Runs with PET-OMat-S in UPET 0.3.1 are to find the biaxial strain in the (0001) plane at which the strain normal to the plane of IrPbAsP (P3m1) is -1.37 %, within 0.30 %. Only -2, -1, +1 and +2 % are available as settings.

Start at +2 %, giving -2.96 %. The result so far is too low, and a crystal that is stretched in a plane usually gets thinner across it. -1 % is therefore next and gives 1.28 %. The last two points, joined by a straight line, give about +0.9 %. Closest available is +1 %, giving -1.51 %. This lies within tolerance. No further runs are needed.